Using PBEsol in GPAW 26.7.0, we look for the biaxial strain in the (100) plane that brings the mean nearest-neighbour distance of LiLaVAs2 (Pmmm) to 2.6701 Å, with a tolerance of 0.0010 Å. The available settings are limited to 0, +1.2, +2.4 and +3.6 %.

We start at +3.6 % and get 2.6914 Å. Our current value is too high, and stretching a crystal usually moves its atoms apart. The search therefore moves to +2.4 %, which gives 2.6840 Å. The last two runs, joined by a straight line, put the target at roughly +0.1 %. At 0 %, the closest setting to that, the result is 2.6699 Å. This run hits the target. At 0 % the value is 2.6699 Å, and we needed three runs to get there.

All the runs from this section are collected in the following table, in the order in which they were done.

```
strain (%)  mean nearest-neighbour distance (Å)
3.6                                      2.6914
2.4                                      2.6840
0                                        2.6699
```